Target: an interlayer binding energy of 0.382 J/m², within 0.030 J/m². The candidates are 14 sheets that contain tellurium. Their interlayer binding energy is calculated one by one with PET-OMAD-S+D3(BJ) in UPET.

Earlier calculations give the layer spacing of each candidate. The table lists them.

| candidate | form | layer spacing (Å) |
|---|---|---|
| GaInTeSe | parallel, Se over a hollow | 8.05 |
| Sb2TeSe2 | parallel, Se over Te | 9.35 |
| ScBiTeSe2 | turned 180°, Te over Bi | 9.60 |
| InTe | turned 180°, Te over Te | 9.32 |
| InBiTe2Se | parallel, Te over Se | 9.41 |
| MoTeS | parallel, S over Mo | 6.14 |
| Y2Te2Se | parallel, Te over Te | 10.37 |
| WTeS | turned 180°, S over W | 6.28 |
| Sb2TeSeS | parallel, Te over Se | 9.38 |
| BiSbTe3 | turned 180°, Te over Te | 10.95 |
| ScSbTe2Se | parallel, Se over Sc | 9.80 |
| GaInTe2 | turned 180°, Te over In | 8.31 |
| BiSbTe2S | turned 180°, Te over Te | 10.51 |
| Bi2Te2Se | turned 180°, Te over Se | 9.88 |

Among sheets that contain tellurium, a larger layer spacing mostly goes with a lower interlayer binding energy. Earlier results show this. The choice of candidate follows from it.

A first calculation for WTeS gives 1.064 J/m².

The result is above the target. So a crystal with a larger layer spacing comes next: BiSbTe2S, at 10.51 Å. It yields 0.390 J/m².

It matches the target of 0.382 J/m². The search stops after two runs.